Matching a target band gap among crystals with the cubic perovskite structure that contain bromine

The question was which of 10 crystals with the cubic perovskite structure that contain bromine had a band gap of 2.99 eV, within 0.10 eV. The band gap was calculated for one candidate at a time with PBE in the unnamed plane-wave code.

Values of volume per atom from earlier calculations were available for all candidates and are given below.

```
candidate  volume per atom (Å³)
MoBrF3                    19.27
BaTlBr3                   49.42
KSrBr3                    42.87
HfBiBr3                   30.11
RbSrBr3                   43.17
KMnBr3                    30.87
NaMgBr3                   30.01
ZnTlBr3                   29.26
BaNaBr3                   49.08
NaSrBr3                   42.37
```

The choice of candidates followed earlier results for crystals with the cubic perovskite structure that contain bromine, in which a larger volume per atom mostly came with a larger band gap. The search began with NaMgBr3, which gave 2.75 eV. A candidate with a larger volume per atom was needed because the result was too low. HfBiBr3, with 30.11 Å³, gave 0.00 eV. The result for HfBiBr3 moved away from the target, against the rule of thumb, so the volume per atom was not all that counted. To raise the value, BaNaBr3 was calculated next, its volume per atom being 49.08 Å³ and thus larger. The result was 2.87 eV. To raise the value, BaTlBr3 was calculated next, its volume per atom being 49.42 Å³ and thus larger. The result was 2.99 eV. With this result the crystal sought was found, and no further candidates were calculated.